### Finding a target surface energy among films with (110) faces

We search among 11 films with (110) faces for one with a surface energy of 0.268 J/m² within 0.060 J/m², computing one candidate after the other with r2SCAN in GPAW.

The table below lists the mean nearest-neighbour distance for each candidate, taken from earlier calculations.

| candidate | crystal structure | film | mean nearest-neighbour distance (Å) |
|---|---|---|---|
| GeSnSe2(110) | Cmc2_1 | 8.3 Å | 2.6031 |
| KHg2(110) | Imma | 6.5 Å | 3.1999 |
| Si2GeC(110) | I-42d | 8.8 Å | 1.9975 |
| AlP(110) | zinc blende | 5.8 Å | 2.3376 |
| PtRu(110) | P4/mmm | 7.6 Å | 2.6031 |
| TlCuSe2(110) | I-42d | 8.3 Å | 2.4282 |
| NaBr(110) | rock salt | 4.2 Å | 2.8019 |
| Li2S(110) | antifluorite | 10.1 Å | 2.4247 |
| TiRhAs(110) | half-Heusler | 4.1 Å | 2.3903 |
| AlSb(110) | zinc blende | 11.0 Å | 2.6548 |
| Cs2IBr(110) | P4/mmm | 6.2 Å | 3.7063 |

Among films with (110) faces, a larger mean nearest-neighbour distance mostly goes with a lower surface energy, according to earlier results. This guides our choice of candidates.

The first candidate is Si2GeC(110), and its surface energy comes out as 1.637 J/m². Too high, so we turn to a larger mean nearest-neighbour distance and pick NaBr(110) (2.8019 Å). The result is 0.283 J/m². This meets the target 0.268 J/m², so this crystal is the one we look for. The search ends after two runs.